Which of 10 crystals of space group P-1 that contain oxygen has a volume per atom of 25.8 Å³, within 0.5 Å³? To answer this, we calculated the volume per atom of the candidates one at a time, with PBEsol in VASP.

For each candidate we already had the mean atomic mass, as shown in the following table.

```
candidate      mean atomic mass (u)
Ca2MgAs2H4O10                    22
Li4SiO4                          13
KLi4NbO5                         22
Li4GeO4                          18
VCdAsO6                          37
CsP2H5O8                         20
Ta4S5O5                          69
La2FeCoO6                        49
CuWO4                            52
CsKTl2O2                        102
```

The selection was guided by the trend seen earlier for crystals of space group P-1 that contain oxygen, in which a higher mean atomic mass mostly comes with a larger volume per atom. The first candidate was La2FeCoO6, whose volume per atom came out as 11.2 Å³. The result was too low. We therefore chose a candidate with a higher mean atomic mass, CsKTl2O2 with 102 u, and obtained 25.7 Å³. With this result the sought crystal had been found, and no further candidates were examined.